Target: a maximum atomic spin moment of 1.760 μB (tolerance 0.010 μB) for Fe2B (I4/mcm), to be reached by adjusting the share of B replaced by Ga. Method PBEsol, code VASP. The available settings are 0, 6.25, 12.5 and 25 %, and runs at any other setting are not possible.

A first calculation at 0 % yields 1.677 μB. The value from the first run, taken at a range limit, is under the target. The search continues on the one open side with 12.5 %, which gives 1.824 μB. A straight line through the last two runs reaches the target at about 7.1 %. The nearest available setting is 6.25 %, which gives 1.763 μB. That meets the target of 1.760 μB. Search complete.